# Which of the films with (100) faces has the wanted electron affinity

Using PBEsol in the unnamed code, we calculate the electron affinity of 14 films with (100) faces one by one until one reaches 2.454 eV, within 0.090 eV.

The table below lists the band gap of each candidate, taken from earlier calculations.

```
candidate        crystal structure                    film  band gap (eV)
Zn2GeSnAs4(100)                I-4                  14.4 Å            0.4
Mg2ZnSe2S(100)              Cmc2_1                  12.3 Å            2.6
Cd5Te3Se2(100)               I-4m2                   9.0 Å            1.2
Ca4Bi2O(100)                I4/mmm                   4.7 Å            0.7
Ca2PtO4(100)                  Pbam                  14.3 Å            0.5
ZrHfO4(100)                   Pmmn                   3.6 Å            3.7
KAg2AsO4(100)                I-42m                   8.8 Å            0.6
ScTaO4(100)                   Cmmm                   6.7 Å            1.4
TiCrO4(100)                 Pmn2_1                   4.4 Å            0.3
Al2CuAgTe4(100)              I-42m                   6.1 Å            0.6
CaSO4(100)                    Cmcm                  10.5 Å            5.7
Mg2InCuS4(100)               I-42m                   5.6 Å            1.0
ZrO2(100)                        –  10 Å, O at the surface            3.5
ZrTiO4(100)                   Pmma                   7.8 Å            2.4
```

For films with (100) faces, previous results suggest a simple guide: where the band gap is larger, the electron affinity is mostly smaller. The candidates are picked with this in mind. The search starts with TiCrO4(100), which gives 4.846 eV. Since the result lies above the target, we turn to a crystal with a larger band gap. This is ZrO2(100), at 3.5 eV, and it gives 3.789 eV. That is too high, so the next candidate has a larger band gap: CaSO4(100), with 5.7 eV. It gives 1.760 eV. Since the result lies below the target, we turn to a crystal with a smaller band gap. This is ZrHfO4(100), at 3.7 eV, and it gives 2.509 eV. This crystal is the one that was looked for, so the search ends here.